At what share of O replaced by P does the lattice parameter c of Bi2TeO2 (I4/mmm) reach 12.80 Å, within 0.02 Å? We answer this with PET-OMat-S calculations in UPET. Calculations can only be run at the following settings: 0, 5.56, 10 and 25 %.

At 10 % the result is 13.08 Å. The value is above the target. With only one point the direction is unclear, so a second run at 25 % was made, giving 13.19 Å.

Wrong direction: the other side, at 5.56 %, yields 12.94 Å. The change was in the right direction but too small, so the next run is at 0 %, giving 12.81 Å. That falls within the tolerance, which ends the search after four runs.